Which of the crystals of four elements meets a target formation energy

The aim is to find, among 12 crystals of four elements, one with a formation energy of -0.696 eV/atom, give or take 0.020 eV/atom. Candidates are calculated one by one with rev-vdW-DF2 in Quantum ESPRESSO. For every candidate, earlier calculations provide the volume per atom, listed below.

| candidate | structure | volume per atom (Å³) |
|---|---|---|
| SnPb3Te2Se2 | Pm | 31.936 |
| Ga3SbTe4Se2 | Pm | 28.171 |
| TaMoSe2S2 | P-6m2 | 19.939 |
| NbReTe2Se2 | P-6m2 | 23.659 |
| TaW3Te2Se6 | P-6m2 | 22.133 |
| WMoSe2S2 | Pm | 19.197 |
| InGe2SbTe5 | P-3m1 | 29.828 |
| TaMoTe3Se | P-3m1 | 24.954 |
| Hf3NbTe6Se2 | P3m1 | 28.040 |
| Ta3WTe6Se2 | P3m1 | 25.439 |
| TaNbW2Se8 | P-6m2 | 21.357 |
| TiMoTeSe3 | P2_1/m | 22.251 |

For crystals of four elements, earlier data suggest the volume per atom and the formation energy mostly rise together: a larger volume per atom usually means a higher formation energy. This steers the search.

Candidate one is TaW3Te2Se6, and it gives -0.466 eV/atom. That is too high, so a crystal with a smaller volume per atom is next: TaMoSe2S2, whose volume per atom is 19.939 Å³. It gives -0.892 eV/atom. Joining the last two results with a straight line suggests a volume per atom near 20.948 Å³. Among those left, TaNbW2Se8 is nearest with 21.357 Å³. It comes out at -0.686 eV/atom. That is a match, which ends the search after three runs.